Target: a band gap of 0.355 eV, within 0.080 eV. The candidates are 8 crystals that contain lead. We run LDA calculations in FLEUR, one crystal after another. Structure relaxation was done separately, with PBE. Each candidate comes with a known mean atomic mass, shown here.

```json
[
  {"candidate": "Pb8TeSeS6", "structure": "R-3m", "mean atomic mass (u)": 128.53},
  {"candidate": "GePbB12", "structure": "P4/mmm", "mean atomic mass (u)": 29.25},
  {"candidate": "Cd2PbF6", "structure": "I4/mmm", "mean atomic mass (u)": 60.67},
  {"candidate": "LaTaPb2O6", "structure": "C2/m", "mean atomic mass (u)": 83.03},
  {"candidate": "AuSn2Pb2", "structure": "Aea2", "mean atomic mass (u)": 169.76},
  {"candidate": "ScTaPb2O6", "structure": "Amm2", "mean atomic mass (u)": 73.63},
  {"candidate": "CdPb2Cl6", "structure": "I4/mmm", "mean atomic mass (u)": 82.17},
  {"candidate": "TaInPb2O6", "structure": "P4/mmm", "mean atomic mass (u)": 80.62}
]
```

The choice is guided by earlier results for crystals that contain lead. They show that a higher mean atomic mass mostly comes with a smaller band gap.

The search begins with LaTaPb2O6, which gives 1.887 eV. This is too high. So we pick a crystal with a higher mean atomic mass: Pb8TeSeS6, at 128.53 u. It gives 0.398 eV. The result is close enough to the target. So this crystal is the one we wanted.